Finding the share of I replaced by Br at which NaI (rock salt) reaches a given mean nearest-neighbour distance

The mean nearest-neighbour distance of NaI (rock salt) depends on the share of I replaced by Br. We seek the setting that gives 3.070 Å, within 0.010 Å, using calculations with PBEsol in Quantum ESPRESSO. Calculations are available only at the following settings: 0, 25, 50, 75 and 100 %.

The calculation at 100 %, our starting point, gives 2.967 Å.
The first run was placed at one end of the range of settings, and its result came out too low. Only settings on one side are left to try, so the search moves to 75 %, which gives 3.037 Å.
We have moved the right way but have not yet gone far enough. A run at 50 % gives 3.094 Å.
The search ends without a suitable setting. The results for 50 % and 75 %, which are adjacent settings, lie on either side of 3.070 Å, yet neither is within the tolerance. Of the two, 50 % comes closest, giving 3.094 Å. Interpolating linearly between them, one would reach the target at about 61 %.